We look for a net spin moment per atom of 2.03 μB, within 0.03 μB, among 11 crystals that contain silicon. The net spin moment per atom is calculated with LAK in VASP, one candidate at a time. The crystal structures were relaxed beforehand with a different method, PBEsol.

We already know the density of states near the Fermi level of each candidate from earlier calculations:

```
candidate,DOS within 0.2 eV of the Fermi level (states/eV per atom)
Hf2CoNi3Si4 (C222),0.393
MnW2Si (Heusler),0.493
ZrCoMoSi2 (I-4m2),0.627
TiSiN (Pmn2_1),0.195
VNiSiGe (Pmn2_1),0.302
LuMnCoSi2 (I-4m2),0.430
NbMnSi (P-62m),0.651
SmMn2Si2 (I4/mmm),0.827
MnRu2Si (Heusler),0.521
Co3RuSi4 (R3),0.286
Co2Ni2SiGe (P3m1),0.450
```

We can lean on earlier results for crystals that contain silicon. In those, crystals with a higher density of states near the Fermi level mostly had a larger net spin moment per atom. The choice follows this trend.

1. We begin with TiSiN and get 0.32 μB.
2. Too low. The next candidate should have a higher density of states near the Fermi level. We choose SmMn2Si2, whose density of states near the Fermi level is 0.827 states/eV per atom, and get 2.01 μB.

That is close enough to 2.03 μB. This crystal is the one we wanted.